# Searching crystals that contain oxygen for a specified volume per atom

Which of 9 crystals that contain oxygen has a volume per atom of 12.04 Å³, within 0.30 Å³, is determined by calculating the volume per atom of one candidate at a time with PBEsol in VASP.

For each candidate, the mean atomic mass is known in advance. The values are as follows.

```
candidate	structure	mean atomic mass (u)
ScTaPb2O6	Pmm2	73.6
V2MnO4	spinel	31.5
LiInW2O6	Fm-3m	58.5
Zr6SnPbO8F12	F-43m	43.9
Mg2ZrO4	I-42d	29.1
La2Si3N4O3	P-42_1m	38.8
LiMnPO4	R-3	22.4
CaLaPO	R-3m	56.5
Bi2SeO2	I4/mmm	105.8
```

Earlier results for crystals that contain oxygen show that those with a higher mean atomic mass mostly have a larger volume per atom. This guides the choice of candidates.

1. The first candidate is ScTaPb2O6, with a calculated volume per atom of 13.59 Å³.
2. This is above the target, so a crystal with a lower mean atomic mass is taken next: LiInW2O6, with a mean atomic mass of 58.5 u. It gives 12.05 Å³.

This lies within the tolerance, which identifies this crystal as the one sought.